## Effect of share of N replaced by C on the volume per atom of TaNbVN3 (P-6)

The share of N replaced by C at which TaNbVN3 (P-6) attains a volume per atom of 10.56 Å³, within 0.02 Å³, is sought through calculations with PBEsol in CP2K 2026.2. Values exist only at 0, 33.3, 66.7, 83.3 and 100 %, with no intermediate settings.

The first run, at 83.3 %, gives 10.97 Å³. The value is too high, and one run does not show which way to go, so 100 % is tried next: 11.00 Å³. That step moved away from the target, so the search turns to 66.7 %, with 10.95 Å³. Going further in the same direction, the run at 0 % gives 10.57 Å³. This meets the target within the tolerance and concludes the search.